Which of 12 crystals that contain selenium has a mean nearest-neighbour distance of 2.549 Å, within 0.020 Å? We calculate the mean nearest-neighbour distance with r2SCAN+D3(BJ) in VASP 6.6.1, one candidate at a time.

The following table shows the mean atomic mass, known in advance for every candidate.

| candidate | structure | mean atomic mass (u) |
|---|---|---|
| Sb3As5Se12 | Pm | 84.4 |
| NbSn2SeS5 | P3m1 | 63.3 |
| NbWTe2Se2 | P-6m2 | 115.0 |
| Bi5AsTe5Se4 | P3m1 | 138.2 |
| TiSn2Se3S3 | P3m1 | 68.7 |
| HfPt2TeSeS4 | Cm | 100.4 |
| Hf2TeSeS2 | Pm | 104.6 |
| Bi4Te3Se3 | C2/m | 145.6 |
| ZnCd5Se3S3 | P3m1 | 80.0 |
| Ti2TeSe2S | P3m1 | 68.9 |
| Sb2TeSe2 | R-3m | 105.8 |
| Bi4Te3Se3 | R3m | 145.6 |

Earlier results for crystals that contain selenium guide the search. In these crystals, the mean nearest-neighbour distance is mostly larger when the mean atomic mass is higher. Starting with Sb2TeSe2, we find a mean nearest-neighbour distance of 2.873 Å. This is too high, so the next candidate has a lower mean atomic mass: NbSn2SeS5, with 63.3 u. It gives 2.552 Å. This value meets the target of 2.549 Å, so the search has found its crystal.